The target is a minimum direct gap of 0.505 eV for GaAuGeSe4 (I-4), to within 0.005 eV. The setting varied is shear strain between [001] and [100], and each run uses PBE in VASP. Runs exist for 0, +2.25, +4.5 and +6.75 % only.

The first run, at 0 %, gives 0.557 eV.

Too high a value at the very first setting, which lies at one end of the range, leaves settings on one side only. Of these, +2.25 % is tried next and gives 0.542 eV.

The last two runs, joined by a straight line, point to roughly +7.8 %. +6.75 % is the closest setting available and yields 0.453 eV.

A straight line through the last two runs reaches the target at about +4.1 %. The nearest available setting is +4.5 %, which gives 0.505 eV.

The search is complete after four runs, since the result lies within the tolerance.